Tuning the lattice parameter c of CaCO3 (R-3c) through the pressure

At which pressure does the lattice parameter c of CaCO3 (R-3c) come to 16.085 Å, within 0.060 Å? Calculations with SevenNet-0+D3(BJ) in SevenNet 0.13.0 answer this. At present, the runs are limited to 0, 2.5, 5 and 7.5 GPa.

The search opens with a run at 0 GPa, which gives 16.886 Å. So far the result is too high, and pressure usually shortens the lattice parameters. This points to 5 GPa as the next setting. It gives 16.091 Å. With the target of 16.085 Å met within the tolerance, the search ends.